Calculations with LDA, run in VASP 6.6.1, are used here to find the biaxial strain in the (0001) plane that brings the mean nearest-neighbour distance of ScBe5 (P6/mmm) to 2.222 Å within 0.001 Å. Not every setting is open to calculation. Runs can be carried out at -1.5, -1, -0.5 and 0 % only.

At -0.5 %, the starting point, the result is 2.224 Å. The result so far is too high, and physics points the way: stretching a crystal usually moves its atoms apart. Moving accordingly to -1.5 % gives 2.218 Å. Drawing a straight line through the last two results points to roughly -0.83 %. The closest setting on offer, -1 %, yields 2.221 Å. With that, the target of 2.222 Å is met within the tolerance after three runs.